Using PBE+D3(BJ) in GPAW, I look for the strain along [11-20] under uniaxial stress at which the volume per atom of GaSe (P-6m2) equals 24.27 Å³, within 0.02 Å³. I can only run the calculations at -3, -2, -1 and 0 %, so the answer must be picked from these settings.

At −1 %, the first result is 24.41 Å³.
The value so far is too high. Since stretching a crystal usually gives it more volume, I know which side to search on, and I try −2 % next. It gives 24.28 Å³.
This meets the target of 24.27 Å³ within the tolerance, and the search stops.